Here is the search for a formation energy of -2.29 eV/atom, within 0.09 eV/atom, among 14 crystals that contain lithium. Each candidate was calculated in turn with PBE in VASP 6.6.1. Here is the mean nearest-neighbour distance for each candidate, taken from earlier calculations:

| candidate | structure | mean nearest-neighbour distance (Å) |
|---|---|---|
| Li7InO4 | C2/m | 1.8700 |
| LiMg6AlO8 | P4/mmm | 2.0236 |
| Li3Ag3SbAs | P3m1 | 2.6739 |
| LiCuRhBi | F-43m | 2.7807 |
| Li2MgTa2O7 | I4/mmm | 2.0343 |
| NaLiMn2O4 | P2/m | 2.0203 |
| NaLiSn4O6 | P-3m1 | 2.2598 |
| LiTi2SbO6 | R3 | 1.9228 |
| Li2AuBi | F-43m | 2.9436 |
| LiAgCl2 | P4/mmm | 2.7328 |
| RbLi3O2 | P-3m1 | 2.0460 |
| LiMg2Ag3 | P-3m1 | 2.8241 |
| LiMnF3 | P6_322 | 2.0417 |
| NaLi7B4O10 | P1 | 1.5990 |

Earlier results for crystals that contain lithium show that those with a larger mean nearest-neighbour distance mostly have a higher formation energy as well, so I used that to guide the choice. Starting with LiMg2Ag3, I got a formation energy of -0.25 eV/atom. With the result too high, Li7InO4 came next because of its smaller mean nearest-neighbour distance (1.8700 Å). It gave -1.43 eV/atom. The value was above the target. Going to a smaller mean nearest-neighbour distance meant NaLi7B4O10, at 1.5990 Å, which gave -2.26 eV/atom. That puts it within the tolerance, so I stopped the search with this crystal.